# Crystals of four elements: search for a prescribed effective hole mass

The aim is to identify which of 9 crystals of four elements has an effective hole mass of 2.7 mₑ, within 0.1 mₑ. The effective hole mass is calculated for one candidate at a time, using PBEsol in SIESTA. The atomic positions and cell parameters were fixed at the result of a preceding relaxation with PBE.

Values of the minimum direct gap from earlier calculations are available for each candidate and are shown in the table below.

| candidate | structure | minimum direct gap (eV) |
|---|---|---|
| Sc2AlGaO6 | R3 | 4.34 |
| LuScAl2O6 | R3 | 4.61 |
| SiGeN2O | Cm | 3.40 |
| SiGeSn2O8 | Immm | 0.83 |
| Li2ZrMoO6 | R3 | 2.65 |
| Mg2SiSnP4 | C2 | 1.55 |
| BaCaMg2O4 | P4/mmm | 0.56 |
| NaNb2HO6 | R3 | 2.79 |
| Na2TaNbO6 | C2 | 3.86 |

Earlier results for crystals of four elements show that those with a larger minimum direct gap mostly have a larger effective hole mass. This relation is used to guide the choice of candidates.

1. For BaCaMg2O4, the first crystal considered, the calculation gives 0.9 mₑ.
2. This is too low, so a crystal with a larger minimum direct gap is chosen next: Na2TaNbO6, with a minimum direct gap of 3.86 eV. It gives 2.4 mₑ.
3. A linear estimate from the two most recent results puts the target near a minimum direct gap of 4.52 eV. The nearest remaining candidate is LuScAl2O6 (4.61 eV), which yields 2.7 mₑ.

The value agrees with the target of 2.7 mₑ within the tolerance, so this crystal is the one being looked for.